## Screening crystals of four elements for band gap

This section identifies which of 10 crystals of four elements has a band gap of 2.62 eV, within 0.10 eV. The band gap is calculated for one candidate at a time with LDA in SIESTA. Values of formation energy for the candidates, obtained in earlier calculations, are collected in the table below.

| candidate | formation energy (eV/atom) |
|---|---|
| Zr3Hf3C2N2 (Pm) | −1.4209 |
| Ca2WMoO8 (I-4) | −3.0970 |
| AlTlTeSe (R3m) | −0.2910 |
| GaSbTe2Se (C2/m) | −0.1950 |
| AlGa2AsP2 (Imm2) | −0.4317 |
| BaSrHf2O6 (Imm2) | −3.8979 |
| HfTiN2Cl2 (Pmm2) | −2.1922 |
| B3AsPN (P3m1) | −0.2339 |
| ScNbBr2N2 (Pmm2) | −1.9100 |
| Cu2ZnSnS4 (I-4) | −0.6040 |

Earlier results for crystals of four elements show that those with a higher formation energy mostly have a smaller band gap. This trend guides the choice of candidates.

BaSrHf2O6 is taken first and gives 3.82 eV. As the result exceeds the target, the next candidate has a higher formation energy. This is Ca2WMoO8, at −3.0970 eV/atom, which gives 3.39 eV. Following a straight line through the two most recent results leads to a formation energy near −1.6628 eV/atom. The next candidate is therefore Zr3Hf3C2N2, at −1.4209 eV/atom, giving 0.00 eV. As the result falls short of the target, the next candidate has a lower formation energy. This is HfTiN2Cl2, at −2.1922 eV/atom, which gives 0.90 eV. The search ended without a match. The results so far and the rule that guided the search place the wanted crystal at a formation energy between −3.0970 eV/atom and −2.1922 eV/atom, but none of the untried candidates lies in that range. The closest result was that of Ca2WMoO8, at 3.39 eV.